A crystal with the wanted density of states near the Fermi level among crystals of space group P-3m1 that contain oxygen

Which of the 8 crystals of space group P-3m1 that contain oxygen has a density of states near the Fermi level of 0.78 states/eV per atom, give or take 0.01 states/eV per atom? I checked one candidate at a time with PBE+D3(BJ) calculations in VASP 6.6.1.

For each candidate, the mean nearest-neighbour distance is known from previous calculations:

| candidate | mean nearest-neighbour distance (Å) |
|---|---|
| Au2Hg2O5 | 2.260 |
| MnAg2SiO4 | 2.049 |
| Al2CuSiO6 | 1.812 |
| ZnAg2SiO4 | 1.978 |
| Ga2CdPbO6 | 2.029 |
| CaLi2SiO4 | 1.929 |
| Zn2Au2O5 | 2.146 |
| Al2SnPbO6 | 1.941 |

The guide here was a trend from earlier results for crystals of space group P-3m1 that contain oxygen, in which a larger mean nearest-neighbour distance mostly comes with a higher density of states near the Fermi level.

I started with Al2CuSiO6, which gave 0.30 states/eV per atom.

That is too low, so the next candidate needed a larger mean nearest-neighbour distance: Zn2Au2O5, with 2.146 Å. It gave 0.78 states/eV per atom.

This one fits, and the search ended after two runs.